**A search among point defects in crystals that contain gallium for a chosen maximum gap near the Fermi level**

The question was which of 9 point defects in crystals that contain gallium had a maximum gap near the Fermi level of 2.48 eV, within 0.07 eV. The maximum gap near the Fermi level was calculated with PBE in Quantum ESPRESSO 7.5, one candidate at a time. The change in volume per atom of each candidate was known from earlier calculations and is listed in the following table.

| candidate | crystal structure | defect | change in volume (%) |
|---|---|---|---|
| GaN | wurtzite | As-doped, cell of 36 atoms | 4.4 |
| ScGaIn2O6 | R3 | Cd-doped, cell of 40 atoms | 2.4 |
| AlGaB4N6 | P3m1 | 6.25% Si | 2.2 |
| Al2GaN3 | P6_3mc | 4.17% C | 0.5 |
| Al2GaInO6 | R3 | Sc-doped, cell of 40 atoms | 1.2 |
| LaGaO3 | R-3c | 16.7% F | 11.4 |
| Ga2O3 | R-3c | Pb-doped, cell of 40 atoms | 3.7 |
| GaP | wurtzite | 25% Cd | 4.6 |
| AlGa3In4N8 | Pm | Sn-doped, cell of 32 atoms | 2.6 |

In choosing among the candidates, use was made of earlier results for point defects in crystals that contain gallium: those with a larger change in volume per atom had mostly shown a smaller maximum gap near the Fermi level. A first calculation, for Pb-doped Ga2O3, gave a maximum gap near the Fermi level of 1.44 eV. This was too low, so a crystal with a smaller change in volume per atom was taken next: Al2GaN3 with 4.17% C, whose change in volume per atom was 0.5 %. It gave 2.45 eV. This crystal was therefore the one sought, and the search ended after two runs.